## AlP (zinc blende): adjusting biaxial strain in the (110) plane to reach a target density

This search concerns AlP (zinc blende): which biaxial strain in the (110) plane gives a density of 2.330 g/cm³, within 0.007 g/cm³? Each run is a SevenNet-l3i5+D3(BJ) calculation in SevenNet. The settings available for the runs are -2.4, -1.2, 0, +1.2 and +2.4 %, and no others.

First setting: +2.4 %. Result: 2.310 g/cm³. Our value is too low, and stretching a crystal usually lowers its density. The search therefore moves to +1.2 %, where we get 2.346 g/cm³. We end the search without a match. The neighbouring settings +1.2 % and +2.4 % bracket the target of 2.330 g/cm³, yet both miss the tolerance. +1.2 % comes closest, giving 2.346 g/cm³, and a linear estimate puts the target at about +1.7 %.